The aim is the biaxial strain in the (100) plane that brings the minimum direct gap of ZnSiAs2 (I-42d) to 0.866 eV, within 0.010 eV. Calculations with PBEsol+U in VASP 6.6.1 answer this. Computations were restricted to -3, -2, -1 and 0 %.

Starting at 0 %, the result is 1.051 eV. The first run, at the limit of the available settings, gave too high a value. Only the settings on one side are left, and −2 % is tried next: 0.869 eV. This is within tolerance of the target, and the search ends.